Among 10 films with (11-20) faces, we look for one with an ionisation energy of 5.1 eV, within 0.1 eV, calculating the ionisation energy with vdW-DF-C09 in SIESTA for one candidate at a time. Before the calculations reported here, each structure was relaxed with PBE.

Earlier calculations give the band gap for every candidate, as summarised in the following table.

\begin{tabular}{lrrr}
\hline
candidate & crystal structure & film & band gap (eV) \\
\hline
TiSiC2(11-20) & P3m1 & 8.0 Å & 0.66 \\
ScGaN2(11-20) & P3m1 & 10.2 Å & 1.88 \\
Al2AsP(11-20) & P3m1 & 9.9 Å & 1.69 \\
AlInSbAs(11-20) & P3m1 & 15.3 Å & 0.56 \\
GeSnTeSe(11-20) & R3m & 10.6 Å & 0.60 \\
CrAuO2(11-20) & R-3m & 9.1 Å & 0.20 \\
Li4CuAgSb2(11-20) & R3m & 9.2 Å & 0.35 \\
MgZnCdO3(11-20) & P3m1 & 5.0 Å & 1.48 \\
AlWN2(11-20) & P3m1 & 6.0 Å & 0.34 \\
Al2Ga3As5(11-20) & R3m & 8.1 Å & 1.15 \\
\hline
\end{tabular}

Earlier results for films with (11-20) faces show that those with a larger band gap mostly have a higher ionisation energy, and we use this to guide the choice among them.

For GeSnTeSe(11-20), the first candidate, we obtain 4.7 eV.

Since the value is too low, the next candidate should have a larger band gap. We chose Al2Ga3As5(11-20), with 1.15 eV, and found 5.1 eV.

This is close enough to 5.1 eV to satisfy the tolerance, and we take this crystal as the result.